**A crystal with a chosen effective electron mass among crystals of three elements**

Which of 13 crystals of three elements has an effective electron mass of 0.30 mₑ, within 0.02 mₑ? The effective electron mass is calculated for one candidate at a time with PBE in GPAW 26.7.0. Before these calculations, the crystal structures had been relaxed with LDA.

For each candidate, the band gap is already known from previous calculations:

| candidate | structure | band gap (eV) |
|---|---|---|
| CdPbSe2 | P3m1 | 0.9 |
| KLaO2 | R-3m | 3.8 |
| GaAlSb2 | F-43m | 0.5 |
| KHF2 | I4/mcm | 7.7 |
| Zn4SeS3 | P3m1 | 1.8 |
| ZrSnS4 | Imma | 0.4 |
| Mg2Zn3O5 | Cm | 1.7 |
| GaAlSb2 | Cm | 0.4 |
| In4AsP3 | Amm2 | 0.5 |
| AlIn3O6 | R3 | 2.0 |
| AlGa2N3 | P3m1 | 2.6 |
| Mg3ZnO4 | P3m1 | 2.2 |
| CsPb2Br5 | I4/mcm | 3.0 |

Among crystals of three elements, a larger band gap has mostly gone with a larger effective electron mass in earlier results, and the search uses this.

The calculation for GaAlSb2 (Cm), the first candidate, gives 0.09 mₑ.

The last value is too low. A larger band gap points to Mg3ZnO4, at 2.2 eV, which gives 0.31 mₑ.

This result lies within the tolerance, which identifies the crystal being searched for.